The question is at which strain along [0001] under uniaxial stress the volume per atom of HfSe2 (CdI2 type) reaches 24.86 Å³, within 0.05 Å³. I answered it with calculations using r2SCAN+D3(BJ) in VASP 6.6.1. Runs were only possible at -2, -1, 0, +1 and +2 %, so the answer is limited to those points.

The first run, at +2 %, gives 25.55 Å³.
The value so far is too high. Since stretching a crystal usually gives it more volume, the next setting to try is 0 %, which gave 25.09 Å³.
A straight line through the last two runs reaches the target at about −1.0 %. The nearest available setting is −1 %, which gives 24.87 Å³.
Close enough: the result is within tolerance, and three runs were needed in total.